Search over biaxial strain in the (001) plane for a target minimum direct gap in GaAlN2 (P4/mmm)

This section follows a search for the biaxial strain in the (001) plane that brings the minimum direct gap of GaAlN2 (P4/mmm) to 1.6 eV, with a tolerance of 0.1 eV, based on PBE+D3 runs in VASP 6.6.1. Runs are available at -2.4, -1.2, 0, +1.2 and +2.4 % and at no other settings, which means the setting in question can only be one of these.

The first run, at -1.2 %, gives 2.3 eV. Since the value is too high and one run cannot indicate the direction, a second calculation is carried out at 0 %, with a result of 2.2 eV.

The last step went in the right direction but not far enough, so the next run goes further, to +1.2 %, and gives 1.9 eV. From a straight line through the last two runs, the target should be reached at about +2.4 %. The next run is therefore made at +2.4 %, the nearest setting available, and gives 1.6 eV. This satisfies the tolerance, and the search is complete.

For reference, the runs discussed so far are listed below in chronological order.

```
strain (%)	minimum direct gap (eV)
-1.2	2.3
0	2.2
1.2	1.9
2.4	1.6
```